I want to know at which shear strain between [001] and [110] the minimum direct gap of MgTe (zinc blende) comes to 2.433 eV, within 0.010 eV. To find out, I run PBEsol calculations in SIESTA. For this question, I am limited to 0, +2.25, +4.5 and +6.75 %.

The first run, at +2.25 %, gives 2.363 eV. That is too low, and a single run does not tell me which way to go, so I make a second run at +6.75 %. It gives 2.168 eV. The linear estimate from the last two runs puts the target at about +0.6 %. The nearest setting I can use is 0 %, and there I get 2.438 eV. With this I have reached 2.433 eV within the tolerance, after three runs in all.